Selecting the biaxial strain in the (110) plane for a given volume per atom in Zr2NbO6 (I4/mmm)

At which biaxial strain in the (110) plane does the volume per atom of Zr2NbO6 (I4/mmm) come to 11.19 Å³, within a tolerance of 0.03 Å³? Calculations with PBEsol, carried out in VASP, are used to answer this. Runs were possible at 0, +1.2, +2.4 and +3.6 % only, and the discussion below is confined to these settings.

The first calculation, at 0 %, gives 10.59 Å³.

At +2.4 %, the calculation gives 10.97 Å³. This setting was selected because the preceding value was too low and because stretching a crystal usually gives it more volume.

A straight line through the last two results reaches the target at about +3.8 %. The nearest available setting is +3.6 %, which gives 11.17 Å³.

The result agrees with the target of 11.19 Å³ to within the tolerance, so no further runs are required.